Progress on a search of crystals that contain tin by band gap

We are looking for a crystal among 15 crystals that contain tin whose band gap is 3.52 eV, to within 0.10 eV. Each candidate is calculated with PBE0@PBE in GPAW 26.7.0, one after the other. We did not relax the structures with the same method. They had been relaxed with PBEsol before these calculations.

To guide the choice, the table gives the mean atomic mass of every candidate, which we already have.

```
candidate   structure  mean atomic mass (u)
Ge2SnTe2Se       P3m1                   100
SnO2             C2/c                    50
Li4SnO4           P-1                    23
Si3GeSn2N8         Pm                    36
SnSb2O6         P-31m                    51
Cs2SnPbCl6       P4/m                    80
Si3SnO8          Pmmm                    28
Na8GeSnO6          P1                    29
Si3Ge2SnN8         Pm                    33
MgZnSn2O6          R3                    42
SnO2             Pbcn                    50
HfSi2SnO8        P3m1                    40
ZrSnS4            I-4                    56
Ge3SnO8            C2                    39
ZnSnN2         Pna2_1                    53
```

Within crystals that contain tin, earlier results link a higher mean atomic mass to a smaller band gap in most cases. This relation shapes the choice of candidates. A first run for Ge3SnO8 yields 5.35 eV. The target lies lower, so we went to a crystal with a higher mean atomic mass: ZnSnN2, at 53 u, which gives 1.96 eV. That is too low, so the next candidate should have a lower mean atomic mass. We chose HfSi2SnO8, whose mean atomic mass is 40 u, and it gives 5.57 eV. Since the value is too high, we picked SnO2 (C2/c), which has a higher mean atomic mass of 50 u. The result is 3.48 eV. This crystal is the one we were looking for, so the search stops here.